Calculations with LDA in SIESTA 5.4.2 are used to find the pressure at which the mean nearest-neighbour distance of TiPtTe4 (P2/m) comes to 2.7150 Å, within 0.0005 Å. Runs are possible at 0, 0.5, 1 and 1.5 GPa, and not at any setting in between.

The search starts at 0.5 GPa, with a result of 2.7140 Å. Here the value is too low, and pressure usually brings the atoms closer together. This points to 0 GPa as the next setting, which yields 2.7167 Å. The search ends without a match. The target, 2.7150 Å, lies between the results of the neighbouring settings 0 GPa and 0.5 GPa, and both miss it by more than the tolerance. The nearest is 0.5 GPa at 2.7140 Å, and linear interpolation places the target near 0.31 GPa.